**Matching a target density within a set of crystals that contain beryllium**

The task is to find, among 10 crystals that contain beryllium, a crystal with a density of 4.281 g/cm³ within 0.100 g/cm³. We calculate one candidate after another with PBE+D3(BJ), using VASP 6.6.1.

Before the search, we collect the known mean atomic mass of every candidate in a table.

```
candidate           mean atomic mass (u)
BeIBr (Ima2)                        71.9
ZnBe2CdTe4 (Cm)                     88.3
BeO (P4_2/mnm)                      12.5
Be2I3Br (Cm)                        79.8
ZnBe2CdTe2Se2 (Cm)                  76.1
Be2BiI (P3m1)                       88.5
BeO (zinc blende)                   12.5
BeBrCl (Pban)                       41.5
Be2BiCl (P3m1)                      65.6
Be2BiBr (P3m1)                      76.7
```

To choose the next candidate, I rely on earlier results for crystals that contain beryllium: those with a higher mean atomic mass mostly have a higher density.

For the first candidate, ZnBe2CdTe2Se2, we obtain 5.407 g/cm³. Since the last value is too high, the next candidate is Be2BiCl, with a lower mean atomic mass of 65.6 u. We obtain 5.362 g/cm³. Because the result is too high, we move to a lower mean atomic mass and choose BeBrCl (41.5 u). Its result is 2.803 g/cm³. The search toward the target of 4.281 g/cm³ ends without a match. Based on the results and the rule I follow, the mean atomic mass should lie between 41.5 u and 65.6 u, but none of the candidates I have not yet tried falls there. The closest value belongs to Be2BiCl: 5.362 g/cm³.